We want to find the biaxial strain in the (110) plane at which MgAg (CsCl type) has an electron mean free path at 300 K of 25.4 nm, within 0.1 nm. The runs are done with PBEsol, using the unnamed code. The calculations are limited to a fixed set of settings, namely 0, +0.8, +1.6 and +2.4 %, and no values in between are available.

We begin at +2.4 % and obtain 22.6 nm.

The first run used a setting at one end of the available range, and its value came out too low. Only settings on one side remain, so the next run uses +1.6 %. It gives 23.7 nm.

From a linear estimate based on the last two runs, the target should lie near +0.36 %. The run at 0 %, as close as the settings allow, gives 25.4 nm.

With this the target of 25.4 nm is reached within the tolerance, and the search ends after three runs.